Among 10 crystals that contain palladium, which one reaches a Debye temperature of 295.24 K, within 5.00 K? We calculate the Debye temperature with MEAM in LAMMPS 22 Jul 2025, candidate by candidate.

The following table lists the mean nearest-neighbour distance of the candidates. All values come from earlier calculations.

| candidate | mean nearest-neighbour distance (Å) |
|---|---|
| Ni3Pd (C2/m) | 2.519 |
| Pd8Mo (I4/mmm) | 2.747 |
| NiPd (P4mm) | 2.588 |
| NiPd (WC type) | 2.651 |
| FePd (P3m1) | 2.599 |
| Ni2Pd (P-3m1) | 2.546 |
| NiPd3 (Cu3Au type) | 2.705 |
| Ni2Pd (CdI2 type) | 2.546 |
| Ni6Pd (Immm) | 2.485 |
| Ni4Pd (R-3m) | 2.509 |

Among crystals that contain palladium, a larger mean nearest-neighbour distance mostly goes with a lower Debye temperature. Earlier results show this. It guides which candidate to try next.

The search begins with FePd, which gives 305.70 K. The result is too high. NiPd (WC type) has a larger mean nearest-neighbour distance, namely 2.651 Å. It comes out at 358.03 K. NiPd (WC type) did not behave as the rule of thumb predicts. Its result is further from the target. The mean nearest-neighbour distance is only part of the picture. We are above the target. We pick a crystal with a larger mean nearest-neighbour distance. That is Pd8Mo, with 2.747 Å, and it gives 297.35 K. Pd8Mo meets the target, with 297.35 K. The search took three runs.